Tuning the volume per atom of Li3SbS3 (R-3) by varying the share of S replaced by Se

The question is at which share of S replaced by Se the volume per atom of Li3SbS3 (R-3) reaches 22.3 Å³, within 0.1 Å³. I answered it with PBEsol calculations in VASP 6.6.1. Runs are restricted to the following settings: 0, 16.7, 50, 83.3 and 100 %.

Starting at 50 %, the result is 20.8 Å³. This falls short of the target. A second run at 83.3 % is needed to see which way to move, and it gives 21.7 Å³.

The last step went the right way but not far enough, so the next run is at 100 %, further along. It gives 22.2 Å³. This is close enough to 22.3 Å³, and the search ends after three runs.